Task: among 12 crystals of space group Pmmm, find one with a density of 4.349 g/cm³ to within 0.300 g/cm³. Candidates are calculated one after another with PBE in VASP. The mean atomic mass of each candidate is already known:

| candidate | mean atomic mass (u) |
|---|---|
| RbHf2AlSO5 | 58.15 |
| ZrTiSiGe | 59.95 |
| TaVSiGe | 83.15 |
| FePd3 | 93.78 |
| Hf3Ti2Ta3 | 146.76 |
| Ti2VWO8 | 38.21 |
| CaAlCuAs2 | 56.09 |
| Mg3ZnO4 | 25.29 |
| Zr3HfS8 | 59.05 |
| SrCaTiSnO6 | 39.03 |
| TaCuAgPt | 136.86 |
| ZnFeO2 | 38.31 |

The choice is guided by earlier results for crystals of space group Pmmm, where a higher mean atomic mass mostly came with a higher density.

We started with TaCuAgPt. Its density comes out at 14.030 g/cm³. The last result is above the target, so the search moves to a lower mean atomic mass. Mg3ZnO4, with 25.29 u, gives 4.311 g/cm³. That settles it: this is the crystal we were looking for.